## The formation energy of crystals of space group R3c: a screening study

Which of 13 crystals of space group R3c has a formation energy of −2.80 eV/atom, within 0.10 eV/atom? We calculate the formation energy with PBEsol in the unnamed plane-wave code, one candidate at a time.

For each candidate, the volume per atom is available from earlier calculations:

| candidate | volume per atom (Å³) |
|---|---|
| CaHgH3 | 14.0 |
| SrHgCl3 | 30.2 |
| ScCrO3 | 10.3 |
| CrSbO3 | 11.7 |
| CaHgI3 | 38.1 |
| ScInC3N6 | 13.8 |
| GaBiS3 | 21.9 |
| ScInO3 | 12.1 |
| GaInC3N6 | 12.7 |
| AlInS3 | 19.3 |
| GdGaO3 | 11.2 |
| InBiC3N6 | 15.8 |
| MgPbO3 | 12.1 |

Among crystals of space group R3c, a larger volume per atom has mostly gone with a higher formation energy in earlier results. This guides which candidate to try next. The search begins with ScInO3, for which the formation energy is −2.59 eV/atom. The result lies above the target, so we pick ScCrO3, whose volume per atom of 10.3 Å³ is smaller. Its result is −2.78 eV/atom. That is within the tolerance, so the search ends with this crystal.